Search over biaxial strain in the (001) plane for a target density of Sc2Al3Pd3 (P-4m2)

The aim is a density of 6.272 g/cm³ for Sc2Al3Pd3 (P-4m2), within 0.005 g/cm³, and the biaxial strain in the (001) plane needed for it is determined by calculation (PBEsol, the unnamed code). For this question, results can be obtained at 0, +0.75, +1.5 and +2.25 % only.

A first run was made at 0 %, giving 6.307 g/cm³. With the value so far being too high, the search is moved towards +0.75 %, because stretching a crystal usually lowers its density. This run gives 6.270 g/cm³. The target is met at +0.75 %, with 6.270 g/cm³. In total, two runs were made.